Runs with PBEsol in CP2K are used to find the biaxial strain in the (11-20) plane that brings the volume per atom of NbN (NiAs type) to 10.65 Å³, within 0.01 Å³. The choice is limited to -0.5, 0, +0.5 and +1 %, since runs are possible only there.

The search starts at 0 %, which gives 10.57 Å³. So far the result is too low, and stretching a crystal usually gives it more volume. The search therefore continues with +0.5 %, giving 10.65 Å³. This meets the target of 10.65 Å³ within the tolerance after two runs.